Among 12 films with (10-10) faces, we seek one whose ionisation energy is 5.84 eV, to within 0.10 eV. Each candidate is calculated in turn with HSE06, using VASP. The crystal structures used here had previously been relaxed with PBE.

Earlier calculations provide the band gap for every candidate. These values are collected below.

```
candidate       crystal structure                    film  band gap (eV)
LiCl(10-10)              wurtzite                   3.4 Å           7.24
InAs(10-10)              wurtzite                  11.3 Å           1.11
AlN(10-10)               wurtzite                   5.4 Å           3.70
CdPbTe2(10-10)               R-3m                   7.8 Å           1.40
Mg2TeS(10-10)                   –   7 Å, S at the surface           2.20
ZnO(10-10)               wurtzite                  11.4 Å           2.45
MgTe(10-10)                     –  7 Å, Te at the surface           2.19
HfSiO4(10-10)              P6_3mc                   5.1 Å           6.07
Sc2AlN3(10-10)                  –  8 Å, Sc at the surface           1.61
Al6As5P(10-10)               P31m                  18.1 Å           2.20
Si(10-10)                     R-3         3.4 Å, H-capped           3.57
PbSnS2(10-10)                R-3m                   7.3 Å           1.32
```

Earlier results for films with (10-10) faces show that those with a larger band gap mostly have a higher ionisation energy as well. This guides the choice of the next candidate.

1. The search starts at Si(10-10), whose calculated ionisation energy is 5.96 eV.
2. Too high a value calls for a smaller band gap. The next candidate is ZnO(10-10), at 2.45 eV, and it yields 6.94 eV.
3. Contrary to the guide, the value for ZnO(10-10) departs from the target. The band gap does not account for everything, and the search is continued. Since the value is too high, the next candidate should have a smaller band gap. We choose InAs(10-10) (1.11 eV), which gives 5.24 eV.
4. A linear estimate from the last two results places the target near a band gap of 1.58 eV. The closest remaining candidate is Sc2AlN3(10-10), with 1.61 eV. It yields 4.40 eV.
5. The result for Sc2AlN3(10-10) does not follow the expected tendency, moving away from the target. We conclude that the band gap is not all that counts and carry on. As the result is too low, we proceed to Mg2TeS(10-10), whose band gap of 2.20 eV is larger. The calculation gives 5.90 eV.

The result matches the target of 5.84 eV within the tolerance, so this is the crystal we were looking for.